# MgNiO2 (R-3m): finding the biaxial strain in the (0001) plane that gives the wanted in-plane stress

We look for the biaxial strain in the (0001) plane at which the in-plane stress of MgNiO2 (R-3m) reaches 7.60 GPa, within 0.90 GPa, and answer this with rigid-ion Morse calculations in LAMMPS 22 Jul 2025. We restrict the search to -2.4, -1.2, +1.2 and +2.4 %, since the setup allows runs at these settings only.

The first run, at -1.2 %, gives -4.62 GPa.

The result so far is too low. Since more stretching needs more tensile stress, the search moves to +2.4 %, which gives 7.93 GPa.

This is within the tolerance, so the search ends.